In this section I look for the strain along [100] under uniaxial stress that brings the uniaxial stress of SnPb2SeS2 (Imm2) to −0.976 GPa, within 0.100 GPa, with calculations done in UPET at the PET-MAD-S 1.6 level. Only the settings -2, -1, +1 and +2 % were available for the runs.

I started with a run at +2 %, which gives 0.971 GPa. It is known that more stretching needs more tensile stress. As the current value was too high, this pointed towards +1 %, and that run returned 0.470 GPa. Drawing a straight line through the last two results, the target would be reached at about −1.9 %. The closest setting available is −2 %, and it gives −1.026 GPa. This meets the target of −0.976 GPa within the tolerance, which brought the search to an end.